### MgSnPb4S6 (P2/m): setting the lattice parameter c by share of S replaced by Se

For MgSnPb4S6 (P2/m), runs with PBE in VASP 6.6.1 search for the share of S replaced by Se that brings the lattice parameter c to 10.566 Å, within 0.001 Å. Runs are possible only at 0, 33.3, 66.7, 83.3 and 100 %.

The search begins at 100 %, with a result of 10.570 Å. With the first run at a limit of the range and its value too high, the remaining choices all lie on one side. The run at 66.7 % yields 10.445 Å. With the target between the values at 66.7 % and 100 %, the next run at 83.3 % gives 10.564 Å. Between 83.3 % and 100 % lies the target, 10.566 Å, but neither of these neighbouring settings comes within the tolerance. 83.3 % gives the closest result, 10.564 Å. Interpolating linearly between the two results gives an estimate of about 89 %.